Search over pressure for a target longitudinal speed of sound of CuBr (zinc blende)

This search looks for the pressure that gives CuBr (zinc blende) a longitudinal speed of sound of 3.78 km/s, within 0.01 km/s. All runs use PBEsol in VASP. The choice is limited to 0, 0.5, 1, 1.5 and 2 GPa. Runs at other settings are not possible.

The first run is at 0 GPa. It gives 3.62 km/s. Run one was at an extreme setting. The value was below the target. Only one direction is left to search. 0.5 GPa was tried next. Result: 3.67 km/s. A straight line through the last two runs reaches the target at about 1.60 GPa. The nearest available setting is 1.5 GPa. It gives 3.74 km/s. Drawing a straight line through the two latest runs points to about 2.07 GPa. So the next run is at 2 GPa, which gives 3.78 km/s. This is within the tolerance. The search ends here.

The table below gives every run described above, in order.

<table>
<tr><th>pressure (GPa)</th><th>longitudinal speed of sound (km/s)</th></tr>
<tr><td>0</td><td>3.62</td></tr>
<tr><td>0.5</td><td>3.67</td></tr>
<tr><td>1.5</td><td>3.74</td></tr>
<tr><td>2</td><td>3.78</td></tr>
</table>